**Finding the pressure that gives ZrB2 (P6/mmm) a chosen volume per atom**

The question is which pressure brings the volume per atom of ZrB2 (P6/mmm) to 9.55 Å³, within 0.02 Å³. Calculations with LDA in SIESTA answer it. The available settings are 0, 2.5, 5, 7.5 and 10 GPa. No others can be run.

At 0 GPa, the first result is 9.90 Å³. So far the result is too high. Since pressure lowers the volume per atom, the next setting is 5 GPa. It gave 9.72 Å³. The linear estimate from the last two runs is about 9.7 GPa. The closest setting on offer is 10 GPa. The result is 9.56 Å³. The result lies within the tolerance. No further runs are needed.